Here we search for the biaxial strain in the (001) plane that gives CsPbCl3 (cubic perovskite) a strain normal to the plane of −0.12 %, within 0.03 %, using PBEsol in VASP. Keep in mind that runs can be done at -1, -0.5, +0.5 and +1 % and nowhere in between.

The search begins at −0.5 %, which gives 0.14 %. Because a crystal that is stretched in a plane usually gets thinner across it, a value that is too high points to +1 %. That run gives −0.27 %. From the last two runs, a linear estimate puts the target at about +0.45 %. At +0.5 %, the nearest available setting, the result is −0.13 %. This meets the target within the tolerance, and the search ends.